Which biaxial strain in the (001) plane gives Bi2S2O (P4/nmm) a volume per atom of 21.47 Å³, within 0.03 Å³? Runs with r2SCAN+D3(BJ) in VASP 6.6.1 settle it. Calculations can be done at -2.25, -1.5, -0.75 and 0 % and at no other setting.

A run at 0 % yields 21.66 Å³. So far the result is too high. Because stretching a crystal usually gives it more volume, the search moves to −1.5 %, which gives 21.29 Å³.

A straight line through the two latest runs points to about −0.77 %. The run at −0.75 %, closest to it, gives 21.47 Å³. That result is close enough to 21.47 Å³. The search stops after three runs.